For Te (P3_121), the aim was to find the strain along [1-100] under uniaxial stress at which the volume per atom reaches 32.459 Å³, to within 0.030 Å³. The calculations were made with PBE+D3(BJ) in CP2K 2026.2. Please keep in mind that the runs are restricted to -4.5, -3, -1.5 and 0 %.

I began at 0 %, which gave 32.682 Å³. With the result too high, I relied on the fact that stretching a crystal usually gives it more volume. That points towards -3 %, which gave 32.275 Å³.

The last two runs, joined by a straight line, suggest about -1.6 %. At -1.5 %, the nearest setting available, the result was 32.469 Å³. With this result the target is met within the tolerance, after three runs.